Among 12 crystals of three elements, one is sought whose band gap is 5.977 eV, within 0.200 eV. Each candidate is calculated in turn, using HSE06@PBE in GPAW 26.7.0. Before these calculations, the structures were relaxed with r2SCAN.

The following table gives the mean atomic mass of every candidate. This property is known in advance.

| candidate | mean atomic mass (u) |
|---|---|
| Cd4Te3Se (Pmm2) | 113.9 |
| CdHgS2 (Pca2_1) | 94.3 |
| TaHO2 (P4/mmm) | 53.5 |
| Zr3HfSe8 (P1) | 90.3 |
| ZrHfO4 (Pmn2_1) | 55.6 |
| CsHF2 (I4/mcm) | 43.0 |
| AlBN2 (Pca2_1) | 16.5 |
| GeSnO4 (P2) | 42.6 |
| Si3GeO8 (Fmm2) | 23.7 |
| LaYO3 (P3m1) | 55.2 |
| LaClO (P4/nmm) | 63.5 |
| Al2CdS4 (I-4) | 42.1 |

The choice is guided by earlier results. For crystals of three elements, those with a higher mean atomic mass mostly show a smaller band gap.

1. The first candidate is Al2CdS4. Its band gap comes out as 3.857 eV.
2. The value is too low. So the search moves to a lower mean atomic mass. The next candidate is AlBN2 (16.5 u), which gives 6.032 eV.

That matches the target. No further crystal needs to be checked.